## Screening crystals of space group C2/m that contain oxygen for a target density

The question was which of these 12 crystals of space group C2/m that contain oxygen has a density of 5.2 g/cm³, give or take 0.1 g/cm³. I ran the candidates one by one with SevenNet-l3i5+D3(BJ) in SevenNet.

Here are the candidates with their known mean atomic masses:

| candidate | mean atomic mass (u) |
|---|---|
| ScAlCu2O4 | 32.88 |
| Al2O3 | 20.39 |
| ScInCu2O4 | 43.86 |
| CdSiO3 | 37.70 |
| ScGaCu2O4 | 38.22 |
| SiSn3O8 | 42.68 |
| Mg2In2O5 | 39.80 |
| In2Ge2O7 | 44.26 |
| Bi2Te2O | 137.83 |
| Mg3ZnO4 | 25.29 |
| AlInO3 | 37.96 |
| Ga2O3 | 37.49 |

Earlier results for crystals of space group C2/m that contain oxygen show that those with a higher mean atomic mass mostly have a higher density. I used that to pick the next candidate.

First up was ScGaCu2O4. The result was 5.4 g/cm³.

Too high. Next was ScAlCu2O4, with a lower mean atomic mass of 32.88 u. The result was 4.8 g/cm³.

That falls short. A crystal with a higher mean atomic mass should help, so I ran AlInO3, whose mean atomic mass is 37.96 u. It gave 5.3 g/cm³.

This one fits, so I stopped here.